**Finding the biaxial strain in the (0001) plane that gives In5Ag4Au3 (P3m1) a chosen in-plane stress**

We want the biaxial strain in the (0001) plane that brings the in-plane stress of In5Ag4Au3 (P3m1) to 0.81 GPa, to within 0.10 GPa. Calculations with PBE+D3(BJ) in VASP 6.6.1 are used to find it. Calculations are available only at the following settings: -1, -0.5, +0.5 and +1 %.

Our first setting is +0.5 %. The result is 0.43 GPa. The current value is too low. Since more stretching needs more tensile stress, the next setting has to lie on the side that corrects this, which is +1 %. It gives 0.80 GPa. With that, the target is reached within the tolerance and the workflow stops.